Strain along [111] under uniaxial stress as a control parameter for the mean nearest-neighbour distance of Ge (diamond)

The question addressed here is the strain along [111] under uniaxial stress needed for the mean nearest-neighbour distance of Ge (diamond) to reach 2.463 Å within 0.002 Å. It is answered by PBE calculations run in VASP. Calculations are available only at -2.4, -1.2, 0, +1.2 and +2.4 %.

The first run, at 0 %, gives 2.495 Å. So far the value is too high. It is known that stretching a crystal usually moves its atoms apart. The next run accordingly used -1.2 % and obtained 2.478 Å. A straight line through the previous two results crosses the target at about -2.3 %. Taking the nearest available setting, -2.4 %, yields 2.463 Å. With this result inside the tolerance, the search is complete.